The aim here is to find the biaxial strain in the (001) plane for which Ti4CoNi3Si4 (Pm) has a mean nearest-neighbour distance of 2.3896 Å, to within 0.0020 Å. Calculations were carried out with MACE at the MACE-MPA-0 level. Runs are available at -2, -1, 0, +1 and +2 % and at no other settings.

Starting at 0 %, we obtain 2.4000 Å.

The value obtained so far is too high. Since stretching a crystal usually moves its atoms apart, the next run was made at −1 %, which gives 2.3923 Å.

The last step went in the right direction but not far enough, so the next run was made further on, at −2 %. It gives 2.3848 Å.

Between the neighbouring settings −2 % and −1 % the result passes through the target of 2.3896 Å, but neither setting itself comes within the tolerance. The best available result is therefore that for −1 %, 2.3923 Å. On a linear interpolation, the target corresponds to about −1.4 %.